# Required biaxial strain in the (0001) plane for a given mean nearest-neighbour distance of BaTl2 (P6_3/mmc)

I want to know at what biaxial strain in the (0001) plane the mean nearest-neighbour distance of BaTl2 (P6_3/mmc) comes to 3.2751 Å, within 0.0020 Å, and I determine this from PBEsol calculations run in VASP. Only the following settings can be run: 0, +0.5, +1 and +1.5 %.

Starting point: 0 %, with a result of 3.2376 Å. Status: the value is too low. From physics, stretching a crystal usually moves its atoms apart. I therefore ran +1 % next, which returned 3.2634 Å. From the last two runs, a linear estimate points to about +1.45 %, so I chose +1.5 % as the nearest available setting. It gives 3.2765 Å. That is within tolerance, so I stopped there.